This section determines the biaxial strain in the (001) plane at which ZrHf3O8 (P-42m) attains a band gap of 5.113 eV, with a tolerance of 0.006 eV. All runs use r2SCAN+SOC in the unnamed code. The structures used here come from an earlier relaxation with r2SCAN. The settings open to calculation are -2.25, -1.5, -0.75 and 0 %.

The search starts at 0 %, where the value is 5.015 eV. With the first run at the edge of the range and its value too low, one side of the range is closed. The next run is at -0.75 %. Its value is 5.073 eV.

A straight line through the last two runs reaches the target at about -1.27 %. The nearest available setting is -1.5 %, and it gives 5.114 eV. This value is close enough to the target of 5.113 eV. No further run is needed.